Out of 8 crystals with the cubic perovskite structure, we want the one with a net spin moment per atom of 0.592 μB, within 0.009 μB. Candidates are calculated in turn with PBE, using CP2K. Structure relaxation was done first, with PBEsol, and the values here build on those structures.

We already have the density of states near the Fermi level for all candidates from earlier calculations. Here they are.

| candidate | DOS within 0.2 eV of the Fermi level (states/eV per atom) |
|---|---|
| LaMnO3 | 0.21 |
| KCrF3 | 0.19 |
| LaFeO3 | 0.44 |
| SrFeO3 | 0.21 |
| KCoF3 | 0.92 |
| YFeO3 | 0.48 |
| InFeO3 | 0.44 |
| SrVO3 | 0.31 |

We can use what is known for crystals with the cubic perovskite structure. In earlier results, those with a higher density of states near the Fermi level mostly had a smaller net spin moment per atom, so that is how we pick.

For YFeO3, the first candidate, the net spin moment per atom is 0.513 μB. Below the target, so a lower density of states near the Fermi level is next: LaFeO3 with 0.44 states/eV per atom. Result: 0.592 μB. This is the crystal we were after, found after two runs.